To find a crystal among 8 crystals that contain chlorine whose effective electron mass equals 0.36 mₑ within 0.01 mₑ, we calculated the effective electron mass candidate by candidate using PBEsol in PySCF 2.15.1.

Values of the band gap for all candidates are available from earlier calculations and are listed below.

| candidate | band gap (eV) |
|---|---|
| Cd4P6ICl (C2) | 1.1 |
| LiCl (rock salt) | 6.3 |
| Tl2BrCl (Fd-3m) | 1.9 |
| Cs2Au2Br3Cl3 (Fmm2) | 0.4 |
| Cs4IClF2 (P4/m) | 3.1 |
| CsSnBrCl2 (P4/mmm) | 0.3 |
| CsKSnCl6 (F-43m) | 2.4 |
| K6ICl5 (Cmmm) | 4.5 |

The choice of candidates was guided by earlier results for crystals that contain chlorine, in which a larger band gap mostly goes together with a larger effective electron mass.

The initial calculation, for K6ICl5, gives 0.42 mₑ. As the value lies above the target, the search continued with Cs4IClF2, which has a smaller band gap of 3.1 eV and gives 0.37 mₑ. Its value matches the target of 0.36 mₑ within the tolerance, so this is the crystal that was sought.